The aim is to find the biaxial strain in the (001) plane at which the isotopically pure lattice thermal conductivity at 300 K of B2PN (P-4m2) comes to 103.9 W/(m K), within 3.0 W/(m K). Calculations with PBEsol in VASP 6.6.1 are used for this. Runs may be made at 0, +0.8, +1.6 and +2.4 %. No other settings are possible.

The initial run at 0 % gives a value of 127.7 W/(m K).

The first value, obtained at the extreme setting, exceeds the target. Only one side is left open, and the next run, with +1.6 %, gives 80.3 W/(m K).

From a straight line through the last two points, about +0.80 % is expected to meet the target. The nearest setting is +0.8 %, and it gives 102.4 W/(m K).

The result lies within the tolerance of the target value, so the search is complete after three runs.